**Picking out a crystal of wanted density from crystals of space group C2/m**

Among 12 crystals of space group C2/m, we look for a density of 7.3 g/cm³ within 0.1 g/cm³. Candidates are run one after another with PBE+D3(BJ) in GPAW 26.7.0. Below, every candidate appears with its known mean atomic mass.

```
candidate  mean atomic mass (u)
InAgCl4                   60.75
TiSnS4                    49.14
TaNbSe2S2                 82.65
Sb4Te3S3                  96.60
As2Te3                   106.53
MoSeS                     68.99
Bi2Te3                   160.15
Se                        78.97
LiBiCl4                   59.62
HfTeS                    112.72
Ga3SeS2                   58.71
ScAuBr4                   93.59
```

For crystals of space group C2/m, earlier results mostly pair a higher mean atomic mass with a higher density. Candidates are picked with this in mind.

We start with MoSeS, which gives 6.2 g/cm³. Below target, so we choose a higher mean atomic mass. ScAuBr4 (93.59 u) gives 5.3 g/cm³. This run on ScAuBr4 went the wrong way, showing that mean atomic mass is not the only factor. We continue the search. Since the result falls short, the next pick has a higher mean atomic mass: Bi2Te3 at 160.15 u, yielding 7.8 g/cm³. Too high. Moving to a lower mean atomic mass, we try HfTeS (112.72 u) and get 7.3 g/cm³. That matches the target of 7.3 g/cm³, and the search among crystals stops here.